Crystals that contain hafnium screened by formation energy

This search looked among 12 crystals that contain hafnium for one with a formation energy of -2.67 eV/atom, within 0.10 eV/atom. Candidates were calculated one after another using r2SCAN in VASP 6.6.1.

Values of the mean nearest-neighbour distance were available from earlier calculations for all candidates. They are collected in the table below.

| candidate | structure | mean nearest-neighbour distance (Å) |
|---|---|---|
| Hf5PCN3 | Cm | 2.246 |
| HfSnO3 | R3m | 2.057 |
| Hf2Co | I4/mcm | 2.670 |
| HfSi3O8 | P3m1 | 1.633 |
| HfTi3Si8 | Amm2 | 2.499 |
| HfSn3Se8 | R-3m | 2.702 |
| HfTa2C3 | I4/mmm | 2.238 |
| HfTiTe4 | Cmmm | 2.766 |
| Hf4Ti2SiGeO16 | P-4m2 | 1.801 |
| HfGe2Sn | R3m | 2.643 |
| NaHfTiBiO6 | F-43m | 2.118 |
| HfGeO4 | Amm2 | 1.784 |

The choice of the next candidate was guided by earlier results for crystals that contain hafnium: in these, a larger mean nearest-neighbour distance was mostly found together with a higher formation energy.

1. The search began with HfTiTe4, whose formation energy came out as -0.76 eV/atom.
2. To bring the value down, a smaller mean nearest-neighbour distance was needed. NaHfTiBiO6, with a mean nearest-neighbour distance of 2.118 Å, came next and gave -2.68 eV/atom.

The value was within the tolerance, so this crystal was taken as the result of the search.